The goal is to find the strain along [001] under uniaxial stress at which the uniaxial stress for SnSe (rock salt) comes to -1.83 GPa, within 0.20 GPa. I ran PET-OMat-S calculations in UPET at several settings. Keep in mind that runs are only possible at -1.5, -0.75, +0.75 and +1.5 %, so the answer has to be one of those settings.

I started at -0.75 % and got -0.92 GPa. As the value is too high and more stretching needs more tensile stress, the search shifts to -1.5 %. That run gave -1.92 GPa. This one is inside the tolerance, which ends the search.